**Picking one of the films that contain oxygen to match a band gap**

Target: band gap equal to 1.5 eV within 0.2 eV, among 16 films that contain oxygen. Method r2SCAN, code VASP, one candidate per run.

Each candidate already has a calculated mean nearest-neighbour distance from earlier work. These are the values:

| candidate | crystal structure | film | mean nearest-neighbour distance (Å) |
|---|---|---|---|
| MgZn2O3(010) | Imm2 | 14.5 Å | 1.9377 |
| La2O3(10-11) | P-3m1 | 11.8 Å | 2.2904 |
| TiO2(001) | Pbcn | 7.3 Å | 1.8559 |
| GaSiO3(10-10) | P-31m | 8.1 Å | 1.7321 |
| Ge2N2O(110) | Cmc2_1 | 4.9 Å | 1.7549 |
| ScAlO3(11-20) | R3c | 7.6 Å | 1.8935 |
| PbO2(100) | rutile | 7.5 Å | 2.1374 |
| LaTi2TaO8(100) | I-4m2 | 10.6 Å | 1.8701 |
| TiSbO3(11-20) | R3m | 8.5 Å | 1.9158 |
| RbO(100) | Immm | 8.3 Å | 2.1246 |
| In2O3(100) | C2/m | 5.8 Å | 2.0898 |
| LuVO4(001) | I4_1/a | 5.5 Å | 1.7991 |
| BaO2(110) | I4/mmm | 13.3 Å | 1.8893 |
| ZrHfO4(010) | Pmmn | 5.4 Å | 2.0630 |
| HfSiO4(110) | I4_1/amd | 7.0 Å | 1.7147 |
| TiWO4(100) | Pmn2_1 | 4.3 Å | 1.8382 |

For films that contain oxygen, previous results show a trend: larger mean nearest-neighbour distance, mostly smaller band gap. The choice of candidates follows it.

The calculated band gap of MgZn2O3(010), the first candidate, is 2.1 eV. That is above target. Next is ZrHfO4(010), with a larger mean nearest-neighbour distance of 2.0630 Å. Result: 3.0 eV. The result for ZrHfO4(010) moved away from the target, against the rule of thumb, so mean nearest-neighbour distance is not the only factor. Since the value is too high, a larger mean nearest-neighbour distance is needed. La2O3(10-11), with 2.2904 Å, gives 1.4 eV. That is close enough to 1.5 eV to be within the tolerance, so this crystal is the one sought.